The task is to find, among 11 crystals that contain platinum, one with a density of states near the Fermi level of 0.341 states/eV per atom, within 0.009 states/eV per atom. Candidates are calculated one by one with PBE in ABINIT.

For each candidate, the mean nearest-neighbour distance is known from earlier calculations. The table shows these values.

\begin{tabular}{lr}
\hline
candidate & mean nearest-neighbour distance (Å) \\
\hline
AlPt (CsCl type) & 2.6757 \\
CuPt (WC type) & 2.6898 \\
PtIrWMo (Pmm2) & 2.7527 \\
Ga3Pt2 (P-3m1) & 2.5575 \\
PtSi (Pnma) & 2.4426 \\
Pt2Si (I4/mmm) & 2.4897 \\
PtSi (wurtzite) & 2.3468 \\
PtSn (NiAs type) & 2.7696 \\
MnPtAs (half-Heusler) & 2.6053 \\
Al3Pt2 (P-3m1) & 2.5304 \\
ZnGa2Pt (P-3m1) & 2.5869 \\
\hline
\end{tabular}

For crystals that contain platinum, mean nearest-neighbour distance and density of states near the Fermi level mostly rise together in earlier results. A larger mean nearest-neighbour distance thus points to a higher density of states near the Fermi level. This rule is limited to crystals that contain platinum.

The search begins with PtIrWMo. The result is 0.518 states/eV per atom. Too high. Next comes Al3Pt2, whose mean nearest-neighbour distance is smaller at 2.5304 Å. Its result is 0.177 states/eV per atom. By a linear estimate, the target corresponds to a mean nearest-neighbour distance of about 2.6373 Å. Among those left, MnPtAs (2.6053 Å) is closest. The calculation gives 0.295 states/eV per atom. The last two results, joined by a straight line, suggest a mean nearest-neighbour distance of about 2.6345 Å. Next is AlPt, whose mean nearest-neighbour distance of 2.6757 Å comes nearest. It gives 0.337 states/eV per atom. This crystal is the one we were looking for. The search ends after four runs.